Which of 12 crystals that contain oxygen had a longitudinal speed of sound of 5.262 km/s, within 0.100 km/s? We calculated one candidate after another with SevenNet-0 in SevenNet 0.13.0. The table below lists the volume per atom of each candidate from earlier calculations.

| candidate | volume per atom (Å³) |
|---|---|
| Hf2TaVO8 (Cmm2) | 12.2 |
| Y2ScAlO6 (P-6m2) | 13.0 |
| K2NbSbO6 (P4/mmm) | 13.3 |
| Hf2SiGeO8 (C2/m) | 10.7 |
| RuPbO3 (cubic perovskite) | 12.8 |
| Mg2SiGeO6 (Cm) | 10.9 |
| Hf2SiGeO8 (P-1) | 10.7 |
| Sr2TiPbO6 (P4mm) | 14.5 |
| BaScNbSnO6 (R3m) | 14.5 |
| NiP2O6 (P-31m) | 8.9 |
| AlInO3 (Cc) | 15.5 |
| CaAlAsO (P6_3mc) | 19.2 |

We relied on a trend seen earlier for crystals that contain oxygen, where those with a larger volume per atom mostly had a lower longitudinal speed of sound.

We started with NiP2O6, which gave 8.032 km/s. Since the result was too high, we chose AlInO3, with a larger volume per atom of 15.5 Å³. It gave 5.763 km/s. The result was above the target, so CaAlAsO came next, at a larger volume per atom of 19.2 Å³. It gave 5.268 km/s. This was the crystal the search had been looking for, found after three runs.